The aim here is to find the biaxial strain in its plane that gives ZnWO4 (single layer) an electron affinity of 4.096 eV, within 0.007 eV. I ran the calculations with PBEsol in Quantum ESPRESSO. Runs can be done at -1, 0, +1 and +2 % and at no other setting.

The search began at 0 %, with a result of 4.143 eV. The value is too high, and one run alone does not show the direction. A second run at +2 % gave 4.236 eV.

The last two runs put the target at about -1.0 % on a straight line. At -1 %, the nearest available setting, I got 4.095 eV. Since this lies within the tolerance, no further runs were needed. The search took three runs in total.